### Target density for CoCuSi2 (Pmn2_1): search over the biaxial strain in the (100) plane

We search for the biaxial strain in the (100) plane that brings the density of CoCuSi2 (Pmn2_1) to 5.906 g/cm³ ± 0.005 g/cm³. All runs use PBE in SIESTA 5.4.2. Calculations can be done at -2.25, -1.5, -0.75 and 0 % only.

A first calculation at 0 % yields 5.891 g/cm³.

The current result is too low. It is known that stretching a crystal usually lowers its density. This points to -0.75 %, which gives 5.916 g/cm³. The search ends without a match. The target of 5.906 g/cm³ sits between the results for -0.75 % and 0 %. These settings are adjacent, and neither result is close enough. The best is -0.75 %, giving 5.916 g/cm³. Interpolating linearly gives an estimate of about -0.45 %.